Which pressure brings the band gap of KTaO3 (cubic perovskite) to 2.68 eV, give or take 0.01 eV? Runs with r2SCAN in the unnamed code settle it. The available runs cover -2, -1, 0, 1.8, 4.2, 9, 18, 30, 45 and 60 GPa and nothing in between.

We start at 0 GPa and obtain 2.63 eV. The value is below the target. One point gives no direction, so we try 30 GPa next and get 2.90 eV.

A linear estimate based on the last two runs lands at about 5.6 GPa, so the next run uses 4.2 GPa, the nearest available setting. It gives 2.68 eV. With the target reached within the tolerance, no further runs are needed. In total the search took three runs.